The question is at which biaxial strain in the (100) plane the band gap of ZrGeO4 (Pmn2_1) reaches 2.408 eV, within 0.030 eV. I answered it with r2SCAN calculations in GPAW. Keep in mind that I can only compute at -1.5, 0, +1.5 and +3 %.

I started at 0 % and got 2.564 eV. The value is above the target, and with a single point I can't tell the direction, so I tried +3 % next, which gives 2.235 eV.

Fitting a straight line to the last two points puts the target near +1.4 %, so I ran the closest available setting, +1.5 %, and got 2.387 eV. Since this is within the tolerance, I ended the search here.